For SiSn (Cm), which biaxial strain in the (001) plane gives a mean nearest-neighbour distance of 2.4954 Å? A result within 0.0020 Å counts. We find out with PBEsol in the unnamed plane-wave code. Keep the available settings in mind. They are -1.5, -0.75, 0, +0.75 and +1.5 %, and nothing in between.

The first try is at 0 %, and it gives 2.4837 Å. The last value was too low. Since stretching a crystal usually moves its atoms apart, the right move is toward +1.5 %. The result there is 2.4999 Å. Using a straight line through the last two runs, we expect the target near +1.08 %. The closest setting is +0.75 %, and it gives 2.4917 Å. Neither +0.75 % nor +1.5 % gives a result within the tolerance. These two settings sit next to each other, and 2.4954 Å lies between what they give. So there is no setting left to try. The nearest result comes from +0.75 %: 2.4917 Å. Joining the two results with a straight line gives about +1.09 % for the target.

The following table sums up the runs. Rows follow the order in which they were made.

| strain (%) | mean nearest-neighbour distance (Å) |
|---|---|
| 0 | 2.4837 |
| 1.5 | 2.4999 |
| 0.75 | 2.4917 |